Search over pressure for a wanted density of NaAuC2N2 (R-3)

This workflow looks for the pressure that brings the density of NaAuC2N2 (R-3) to 4.897 g/cm³, allowing a deviation of 0.060 g/cm³, and answers the question with SevenNet-l3i5 calculations in SevenNet. Calculations are limited to a fixed set of settings, namely 0, 2.5, 5, 7.5 and 10 GPa.

The initial run is made at 10 GPa and returns 5.411 g/cm³.

The latest result is too high. The next setting is taken from the side indicated by the fact that pressure raises the density, so the search proceeds to 5 GPa, where the value is 4.918 g/cm³.

This result lies within the tolerance around the target of 4.897 g/cm³, so the search stops here after two runs.